Setting the band gap of GaInN2 (R-3m) by variation of pressure

Target for this series: a band gap of 0.148 eV for GaInN2 (R-3m), within 0.020 eV, by adjusting the pressure. Calculations are done with optB88-vdW in SIESTA. The accessible settings are limited to 0, 4, 8 and 16 GPa, and the answer is therefore confined to these values.

Starting at 16 GPa, the calculation yielded 0.505 eV.
Because the first run was made at the extreme setting and its result was too high, the search can proceed in one direction only. The run at 8 GPa followed and gave 0.329 eV.
A straight line through the last two runs reaches the target at about -0.2 GPa. The nearest available setting, 0 GPa, gave 0.150 eV.
The target is thus met within the tolerance, and the search concludes.